### Tuning the mean nearest-neighbour distance of NaCoO2 (R-3m) by biaxial strain in the (0001) plane

Using r2SCAN in VASP 6.6.1, we search for the biaxial strain in the (0001) plane that gives NaCoO2 (R-3m) a mean nearest-neighbour distance of 2.0091 Å, within 0.0020 Å. Calculations were possible only at -2, -1, 0, +1 and +2 %.

The first run, at 0 %, gives 2.0269 Å. The value so far is too high. Since stretching a crystal usually moves its atoms apart, the next setting should lie on the side that corrects this, so we try −2 %, which gives 2.0097 Å. That is close enough to the target of 2.0091 Å, and the search stops after two runs.